At what share of Mo replaced by W does the mean nearest-neighbour distance of Mo2Se3S (single layer) come to 2.4639 Å (within 0.0003 Å)? To find out, we ran PET-OMat-S+D3(BJ) calculations in UPET. Runs can only be done at the following settings: 0, 25, 50, 75 and 100 %.

We start at 75 % and get 2.4704 Å. The value is too high, but one run does not show the direction. We try 50 % next and get 2.4702 Å. Going further in the same direction, the run at 0 % gives 2.4640 Å. This falls inside the tolerance, so the search is finished.